Our task is to find a crystal. It should have a band gap of 0.89 eV, within 0.10 eV. The candidates are 12 crystals that contain yttrium, and we calculate them one by one with LDA in VASP. Before we start, let us look at what is known. Earlier calculations provide the mean nearest-neighbour distance of each candidate. The table lists them.

| candidate | structure | mean nearest-neighbour distance (Å) |
|---|---|---|
| YScInN3 | Imm2 | 2.27 |
| LaYCu2O4 | P2/m | 1.91 |
| Y2SO2 | P-3m1 | 2.35 |
| YAg2 | cubic Laves | 2.92 |
| Y3ScPt4Bi4 | P-43m | 2.82 |
| YSc2AlN4 | I-4m2 | 2.16 |
| Y2Sc5N7 | R-3m | 2.26 |
| Y3Al5N8 | Cmm2 | 2.07 |
| YSc2InN4 | Pmmm | 2.27 |
| YAl3 | Cu3Au type | 2.96 |
| CsYTe2 | R-3m | 3.21 |
| YH3O3 | P6_3/m | 1.18 |

Here is a useful pattern from earlier results. Among crystals that contain yttrium, the band gap is mostly smaller when the mean nearest-neighbour distance is larger. This guides the search. Our first choice is YH3O3. For it we obtain 3.80 eV. This result is too high. So we pick a crystal with a larger mean nearest-neighbour distance. We choose Y2SO2, whose mean nearest-neighbour distance is 2.35 Å. It gives 2.80 eV. The result is above what we want. We turn to CsYTe2, which has a larger mean nearest-neighbour distance of 3.21 Å. Its calculation gives 0.96 eV. That is a match. The crystal meets the target of 0.89 eV, and the search ends after three runs.